The aim of this search is to find the biaxial strain in the (0001) plane at which the density of MoP (NiAs type) reaches 7.37 g/cm³, within 0.02 g/cm³. Each run is a PBEsol calculation in VASP. Runs are available only at the following settings: -2, -1, 0, +1 and +2 %.

The search starts at 0 %, where the result is 7.45 g/cm³. The next setting follows from the fact that stretching a crystal usually lowers its density. Since the value so far is too high, the run is made at +1 %, and the result is 7.36 g/cm³. This result is within the tolerance, so the search ends here.